Finding a crystal with a set electron affinity among films with (11-20) faces

We searched 12 films with (11-20) faces for one with an electron affinity of 1.843 eV (within 0.100 eV). Candidates were calculated one after another with HSE06@PBE in GPAW 26.7.0. The crystal structures had been relaxed with PBE before these calculations.

From earlier calculations we had the following values of band gap for the candidates.

```
candidate        crystal structure    film  band gap (eV)
CaHCl(11-20)              P6_3/mmc   5.8 Å            4.2
ZnCdTe2(11-20)                 R3m   9.0 Å            2.2
ZnHgS2(11-20)                  R3m   8.1 Å            2.3
Al2GaP3(11-20)                P3m1   5.8 Å            1.2
AlGaSbAs(11-20)                R3m   6.3 Å            0.7
ZnO(11-20)                wurtzite   6.6 Å            3.1
BaHgO2(11-20)                 R-3m   6.3 Å            3.4
RbLuSO(11-20)                  R3m   3.7 Å            3.8
CdTe(11-20)               wurtzite  14.0 Å            1.9
MgSiO3(11-20)                  R-3   9.6 Å            5.3
Zn2TeSe(11-20)                P3m1   8.4 Å            2.6
CaCd2As2(11-20)              P-3m1   8.9 Å            0.9
```

The choice followed earlier results for films with (11-20) faces, in which a larger band gap was mostly accompanied by a smaller electron affinity.

First calculated was Zn2TeSe(11-20), with an electron affinity of 3.451 eV.

The value was above the target. We moved to a larger band gap and took CaHCl(11-20) (4.2 eV), which gave 1.095 eV.

The last two results, on a straight line, pointed to a band gap of about 3.7 eV. Among those left, RbLuSO(11-20) (3.8 eV) was nearest. Its result was 1.786 eV.

The result was within the tolerance, and the search ended with this crystal.